Search over share of Hf replaced by Sn for the lattice parameter c of HfO2 (P4_2/nmc)

The question is which share of Hf replaced by Sn brings the lattice parameter c of HfO2 (P4_2/nmc) to 5.43 Å, within 0.01 Å. It is answered with PET-OMat-S in UPET 0.3.1. The data set covers 0, 25, 50, 75 and 100 % and no other settings.

We start at 25 %. This gives 5.29 Å. This is too low. One run does not show which way to go, so a second run is made at 50 %. It gives 5.32 Å. This is closer, but not close enough. We go further, to 75 %. The result is 5.43 Å. That is within the tolerance. In total the search took three runs.